## Among crystals that contain gallium, one with the right effective electron mass

To find which of 10 crystals that contain gallium reaches an effective electron mass of 0.395 mₑ, to within 0.040 mₑ, the candidates go through PBEsol calculations in the unnamed plane-wave code one at a time. From earlier calculations, the band gap of each candidate is already known:

| candidate | structure | band gap (eV) |
|---|---|---|
| GaIn5P6 | P3m1 | 0.44 |
| Zn2GaPN4 | I-4 | 2.43 |
| ScAlGa2O6 | C2/m | 1.81 |
| GaAlAs2 | P3m1 | 0.81 |
| Ga4InP5 | R3m | 1.10 |
| ScGaB2O6 | R-3 | 4.48 |
| La2ScGaO6 | C2/m | 4.06 |
| Li3AlGa2O6 | Cm | 1.17 |
| Li3Al2GaO6 | Cm | 1.52 |
| Ga6SbAsP4 | C222 | 0.73 |

Earlier results for crystals that contain gallium show that those with a larger band gap mostly have a larger effective electron mass. This guides the choice of the next candidate.

The search starts with GaAlAs2, whose effective electron mass turns out to be 0.091 mₑ.

That is too low, so the next candidate should have a larger band gap: Li3Al2GaO6, at 1.52 eV. It gives 0.380 mₑ.

This crystal meets the target, and the search stops here.